Calculations with PBEsol, performed in VASP 6.6.1, are used to find the biaxial strain in the (0001) plane that brings the density of SrLiSn (P6_3/mmc) to 4.225 g/cm³ within 0.005 g/cm³. Runs are possible at 0, +0.5, +1 and +1.5 % only, and no other settings were considered.

At 0 %, a value of 4.320 g/cm³ is obtained. The last value was found to be too high. This points to the side of +0.5 %, because stretching a crystal usually lowers its density, and a value of 4.289 g/cm³ was obtained with that setting.

A linear estimate from the last two runs places the target at about +1.53 %. The calculation is therefore performed at +1.5 %, the closest available setting, and yields 4.226 g/cm³. This is within the tolerance of the target, 4.225 g/cm³, and the search was ended after three runs.

A complete list of the runs, arranged in the sequence in which they were carried out, is given in the table below.

| strain (%) | density (g/cm³) |
|---|---|
| 0 | 4.320 |
| 0.5 | 4.289 |
| 1.5 | 4.226 |